To find which of 8 crystals that contain germanium reaches a minimum direct gap of 1.87 eV within 0.04 eV, calculations with PBE0 in PySCF 2.15.1 are made candidate by candidate. Before these calculations, the structures were relaxed with another method, rev-vdW-DF2.

The table below lists the mean atomic mass, already known, for each candidate.

| candidate | structure | mean atomic mass (u) |
|---|---|---|
| GeS | wurtzite | 52.34 |
| GeSnTeSe | Pmn2_1 | 99.48 |
| Ge3SnSe4 | Pm | 81.56 |
| ZnGeSeS | P-6m2 | 62.26 |
| GePbSeS | Pm | 97.72 |
| GeTe | rock salt | 100.11 |
| GeS | Pnma | 52.34 |
| Ge4Se3S | Pm | 69.94 |

Since earlier results for crystals that contain germanium show a higher mean atomic mass mostly going with a smaller minimum direct gap, the candidates are chosen accordingly.

The first candidate is Ge4Se3S, and its minimum direct gap comes out as 2.28 eV. Too high a result calls for a higher mean atomic mass, and GePbSeS, with 97.72 u, gives 1.85 eV. Since this is within the tolerance of the target value, this crystal is the one that was looked for, found after two runs.